Locating a desired electron affinity among films that contain oxygen

Using r2SCAN in GPAW, the electron affinity was computed candidate by candidate to find, among 12 films that contain oxygen, one at 5.99 eV within 0.10 eV. The following table lists the candidates together with their band gap, taken from earlier calculations.

| candidate | crystal structure | film | band gap (eV) |
|---|---|---|---|
| CuBiSeO(100) | P4/nmm | 9.7 Å | 0.2 |
| NaNO2(110) | Imm2 | 9.1 Å | 2.9 |
| ScAsO4(110) | I4_1/amd | 9.5 Å | 4.1 |
| MgV2O6(010) | C2/m | 5.2 Å | 2.9 |
| NbSi2BiO8(100) | I-4m2 | 10.2 Å | 2.0 |
| YClO(100) | P4/nmm | 5.8 Å | 4.4 |
| TaRhO4(110) | I4_1md | 9.5 Å | 0.8 |
| PdAs2O6(11-20) | P-31m | 4.9 Å | 2.0 |
| YOF(100) | P4/nmm | 9.5 Å | 4.2 |
| ZrHfO4(110) | I4_1/a | 7.1 Å | 4.1 |
| MgO(10-10) | wurtzite | 8.6 Å | 3.5 |
| CsReO4(001) | I4_1/amd | 14.7 Å | 4.5 |

Among films that contain oxygen, a larger band gap had mostly gone with a smaller electron affinity in earlier results, and this was used to select the next candidate.

First, 1.85 eV was obtained for YClO(100). Since the value fell short of the target, the next candidate was chosen with a smaller band gap. The calculation for TaRhO4(110) (0.8 eV) yielded 5.93 eV. This crystal was therefore identified as the one sought, and the search ended after two runs.